The biaxial strain in the (0001) plane required for a given basal-plane lattice thermal conductivity at 300 K of AlGa2N3 (P3m1)

The question considered here is at which biaxial strain in the (0001) plane the basal-plane lattice thermal conductivity at 300 K of AlGa2N3 (P3m1) reaches 148 W/(m K), to within 2 W/(m K). It is answered by calculations with PET-OMAD-S in UPET. It should be understood that results can be obtained solely at -1, 0, +1 and +2 %.

At 0 %, the starting point, the result is 137 W/(m K). This is too low. Since a single run does not show in which direction to proceed, a second run is made at +1 %. It gives 122 W/(m K). Drawing a straight line through the two most recent results, one expects the target at roughly -0.7 %. At -1 %, the nearest setting to this, the value is 148 W/(m K). This result agrees with the target of 148 W/(m K) within the tolerance, and the search ends after three runs.